This section determines the share of Zr replaced by Sc at which the mean nearest-neighbour distance of ZrB2 (P6/mmm) reaches 2.044 Å, within 0.001 Å. The answer is obtained from LDA calculations in Quantum ESPRESSO 7.5. The available runs are restricted to the settings 0, 33.3, 66.7 and 100 %.

A first calculation at 33.3 % gives 2.031 Å.

The value is too low, but one run alone does not indicate the direction of change, so a second run follows at 0 %, giving 2.044 Å.

The result agrees with the target of 2.044 Å within the tolerance, so no further run is needed.